Searching crystals that contain rubidium for a given mean nearest-neighbour distance

Which of 12 crystals that contain rubidium has a mean nearest-neighbour distance of 2.331 Å, within 0.060 Å? The mean nearest-neighbour distance is calculated with r2SCAN in VASP, one candidate at a time. The mean atomic mass of each candidate is known beforehand. The values are:

| candidate | mean atomic mass (u) |
|---|---|
| Rb2Se (antifluorite) | 83.3 |
| RbCoF3 (P4/mmm) | 40.3 |
| RbScTiO4 (I4mm) | 34.6 |
| Rb2SnI6 (Fm-3m) | 116.8 |
| RbF (rock salt) | 52.2 |
| Rb2ScTlCl6 (P4/mmm) | 63.3 |
| RbCa2AsSe (I-4m2) | 63.9 |
| Rb3TaNb2O9 (Cm) | 51.1 |
| RbTe2Se6 (R-3m) | 90.5 |
| RbCdCO3F (P-6m2) | 39.6 |
| Rb3Sr (Cu3Au type) | 86.0 |
| Rb2InAgF6 (Fm-3m) | 50.8 |

For crystals that contain rubidium, earlier results indicate that a higher mean atomic mass mostly goes with a larger mean nearest-neighbour distance. The search uses this relation.

The first candidate is RbTe2Se6. Its mean nearest-neighbour distance comes out as 2.716 Å. The result is above the target. The next candidate should have a lower mean atomic mass, and Rb2Se (mean atomic mass 83.3 u) gives 3.487 Å. The result for Rb2Se departs from the expected trend and takes the value away from the target, so the mean atomic mass cannot be all that matters. The search continues. Since the value exceeds the target, we turn to a crystal with a lower mean atomic mass, Rb2InAgF6 (50.8 u). Its result is 2.324 Å. This crystal is the one sought, and the search ends.